The task is to bring the maximum zone-centre vibration frequency of GaAs (zinc blende) to 250.08 cm⁻¹, within 3.00 cm⁻¹, by changing the share of Ga replaced by In. Each run is a PET-OMat-S+D3(BJ) calculation in UPET. Only a fixed set of settings can be used. These are 0, 25, 50, 75 and 100 %.

The first setting is 100 %. It gives 208.75 cm⁻¹. We started at an extreme setting. The value there is too low. This leaves settings on one side only. Next comes 75 %, with a result of 226.64 cm⁻¹.

We draw a straight line through the last two results. It meets the target near 42 %. We run at 50 %, the closest setting, and get 239.92 cm⁻¹. The linear estimate from the last two runs is about 31 %. The closest setting we can use is 25 %. There the result is 248.94 cm⁻¹. The result lies within the tolerance of the target value. We stop.